**Matching the minimum direct gap to a target across crystals that contain calcium**

Which of 9 crystals that contain calcium has a minimum direct gap of 1.13 eV, within 0.10 eV? The minimum direct gap is calculated with TM in VASP 6.6.1, one candidate at a time.

For every candidate, the mean nearest-neighbour distance is already available from previous calculations and is listed below.

```
candidate  structure  mean nearest-neighbour distance (Å)
Ca3Sb2         P-3m1                                3.165
CaTiO3           R-3                                1.980
CaGeO3           R-3                                1.975
CaSnO3           R-3                                2.113
Ca2ZrTiO6     P4/mmm                                2.121
CaSiAs2        I-42d                                2.490
CaMg3Se4          Cm                                2.583
CaPbO3           R-3                                2.196
CaO        rock salt                                2.406
```

The mean nearest-neighbour distance serves as a guide here, since earlier results for crystals that contain calcium show that a larger mean nearest-neighbour distance mostly comes with a smaller minimum direct gap.

CaO comes first and gives 3.98 eV. Too high, so next comes a crystal with a larger mean nearest-neighbour distance: Ca3Sb2, at 3.165 Å. It gives 1.06 eV. That is the crystal sought. Search complete after two runs.